For SnO2 (rutile), the biaxial strain in the (001) plane giving a bulk modulus of 208 GPa, with a tolerance of 2 GPa, was searched for. The calculations were carried out at the PBEsol level using Quantum ESPRESSO. Only the settings -2.4, -1.6, -0.8 and 0 % can be used for the runs.

The first run, at -2.4 %, gave 220 GPa.

A value above the target was obtained in the first run, which used a setting at one end of the range. The search is therefore continued on the one remaining side, with -1.6 %. The result is 212 GPa.

As the last step fell short in the correct direction, the next run was performed at 0 %. It gave 190 GPa.

As the results at -1.6 % and 0 % enclose the target, a run at -0.8 % was carried out next. The result was 201 GPa.

The search is ended without a suitable setting. For the neighbouring settings -1.6 % and -0.8 %, results on either side of 208 GPa were obtained, and neither lies within the tolerance. The nearest result, 212 GPa, was given by -1.6 %. Linear interpolation between the two places the target at about -1.31 %.